This work finds, by PBEsol calculations with GPAW, the biaxial strain in the (001) plane for which the band gap of Al4Bi2O9 (Pbam) equals 2.575 eV to within 0.007 eV. Within this study, simulations are restricted to -2.25, -1.5, -0.75 and 0 %.

Starting from -0.75 %, the result is 2.621 eV.

Above target after one run, the search continues at 0 %, with a result of 2.664 eV.

Linear estimation from the last two points suggests about -1.55 %, so -1.5 % is run next, yielding 2.577 eV.

Reaching 2.577 eV at -1.5 %, the calculation meets the target.